Calculations with PBEsol in VASP, carried out for one candidate at a time, are used to find which of 11 crystals of four elements has a band gap of 2.6 eV within 0.2 eV.

The formation energy of every candidate is known from earlier calculations and is given in the following table.

```
candidate,structure,formation energy (eV/atom)
Li2NbSbO6,Amm2,-1.9801
K6CuAuO2,P-6m2,-0.5125
Fe3NiCuPt,Pm,0.0092
InAuPdSn,P3m1,-0.3705
Sr6BiSbN2,Fm-3m,-0.9758
Ti4AlGaC2,P-6m2,-0.7969
FeCoPtRh,Pmmm,-0.0701
HfIn2SiO7,Cm,-2.4650
NaAlSiO4,P6_3,-2.7811
BaHfFe2O6,R32,-2.1271
LaYSc2O6,R32,-3.5893
```

In earlier work on crystals of four elements, crystals with a higher formation energy were mostly found to have a smaller band gap. The search uses this tendency to select candidates. The initial calculation, for Fe3NiCuPt, yields 0.0 eV. This is too low, so a crystal with a lower formation energy is taken next: BaHfFe2O6, whose formation energy is -2.1271 eV/atom. It gives 0.0 eV. As the result falls short of the target, the next candidate has a lower formation energy. This is LaYSc2O6, at -3.5893 eV/atom, which gives 3.9 eV. The last two results, taken on a straight line, point to a formation energy of about -3.1019 eV/atom. The closest remaining crystal, NaAlSiO4 with -2.7811 eV/atom, gives 4.1 eV. For NaAlSiO4, the value departs from the target rather than approaching it. The formation energy thus accounts for only part of the variation, and further candidates are needed. Since the result is too high, HfIn2SiO7 is chosen next for its higher formation energy (-2.4650 eV/atom). Its calculation yields 2.7 eV. The result matches the target of 2.6 eV within the tolerance, so this is the crystal that was looked for.